Using rigid-ion Morse in LAMMPS, we look for the biaxial strain in the (010) plane that brings the volume per atom of MgZn2O3 (Cm) to 11.68 Å³, with a tolerance of 0.01 Å³. The available settings are limited to -1, 0, +1 and +2 %.

The first calculation is done at 0 %. It comes out at 11.77 Å³. Our current value is too high, and stretching a crystal usually gives it more volume. The search therefore moves to −1 %, which gives 11.68 Å³. The result is close enough to the target, so we are done after two runs.